For SiC (P6_3mc), I want the biaxial strain in the (0001) plane that puts the band gap at 2.169 eV, within 0.010 eV. The runs use PBE in ABINIT 10.8.3. Only the settings -2.4, -1.6, -0.8 and 0 % can be calculated here.

My first run is at 0 % and yields 2.228 eV. At the extreme setting used first, the computed value is too high. The remaining settings lie on a single side, and -0.8 % is taken next. It gives 2.169 eV. This result is within the tolerance, which ends the search after two runs.